The number of layers at which CdI2 (P-3m1) attains a prescribed band gap

The number of layers is varied until the band gap of CdI2 (P-3m1) lies within 0.010 eV of 2.377 eV. The band gap is obtained with PBEsol in VASP. The crystal structures had been relaxed beforehand with a different method, PBE+D3(BJ). Only the settings 1, 2, 3 and 4 layers are available for calculation.

Run 1 is at 4 layers and gives 2.107 eV.

At the starting setting, which lies at one end of the range, the value came out too low. All remaining candidates lie on one side of this setting. Of these, 2 layers was run next. Its result is 2.245 eV.

The target has not yet been reached in this direction. The next run is at 1 layer and gives 2.372 eV.

This is within the tolerance. The search is complete.